### Finding the biaxial strain in the (001) plane that gives Pb7Te6Se (C2/m) a wanted density

Here we search for the biaxial strain in the (001) plane that gives Pb7Te6Se (C2/m) a density of 7.91 g/cm³, within 0.01 g/cm³, using PET-OMat-S in UPET 0.3.1. The choice is limited to -0.8, 0, +0.8 and +1.6 %, the only settings at which runs can be made.

At 0 %, the first result is 7.85 g/cm³.

The current value is too low. Since stretching a crystal usually lowers its density, we choose −0.8 %, and the result is 7.91 g/cm³. This meets the target within the tolerance, and the search ends.